Finding the right pressure for a target maximum zone-centre phonon frequency without LO shift in ZrC (rock salt)

For ZrC (rock salt), I searched for the pressure that sets its maximum zone-centre phonon frequency without LO shift to 462.74 cm⁻¹, within 1.00 cm⁻¹, using PBEsol in the unnamed code. Only the following settings could be computed: 0, 2, 4 and 6 GPa.

I started at 0 GPa and got 441.61 cm⁻¹. Because I had started at an extreme setting and fallen short, there was only one direction left to go. I moved to 2 GPa and obtained 448.95 cm⁻¹. By a straight line through the last two points, the target should lie around 5.8 GPa. At 6 GPa, the nearest setting, the result is 462.95 cm⁻¹. That is close enough to the target of 462.74 cm⁻¹, so the search ends after three runs.